### Screening crystals that contain platinum for a target Young's modulus

Which of 11 crystals that contain platinum has a Young's modulus of 178 GPa, within 6 GPa? The candidates were calculated one at a time with PET-OMat-S in UPET 0.3.1 to answer this. Earlier calculations give the volume per atom of every candidate, and these values are collected in the following table.

```
candidate     structure  volume per atom (Å³)
MnFe2Ni8Pt         P4mm                 11.54
MnFeNi4Pt2        P-4m2                 12.52
Pt5B4          P6_3/mmc                 11.85
Ti2PdPtGe4           Pm                 16.98
Co5Pt              P2/m                 11.83
MnFe2CoPt2       P4/mmm                 13.47
Mn3PtIrMo3           Pm                 13.64
PtWSi              Pnma                 14.75
Fe5Co6NiPt2        P4mm                 12.00
Pd3Pt5Se8            P1                 20.45
Ta2PtWSi2Ge2         Pm                 15.81
```

For crystals that contain platinum, previous results indicate that the Young's modulus is mostly lower when the volume per atom is larger, and the search made use of this. Co5Pt is taken first, and its Young's modulus comes to 240 GPa. The value is too high, which points to a crystal with a larger volume per atom, and PtWSi, whose volume per atom is 14.75 Å³, yields 179 GPa. This is the crystal that was sought, and the search ends here.